This search asks which biaxial strain in the (0001) plane gives ZrHfC2 (R-3m) a maximum zone-centre phonon frequency without LO shift of 660 cm⁻¹, with a tolerance of 2 cm⁻¹. The answer comes from a series of calculations with PBEsol in the unnamed code. Only -2, -1, 0, +1 and +2 % are available as settings for the runs, and any answer must be chosen from among them.

We begin with a first run at 0 %, which gives 680 cm⁻¹. That lies above the target, and one run alone cannot tell us the direction. A second run at −2 % gives 701 cm⁻¹.

A straight line through the last two runs reaches the target at about +1.9 %. The nearest setting available is +2 %, and it gives 660 cm⁻¹. That result is close enough to the target, 660 cm⁻¹, and the search ends after three runs.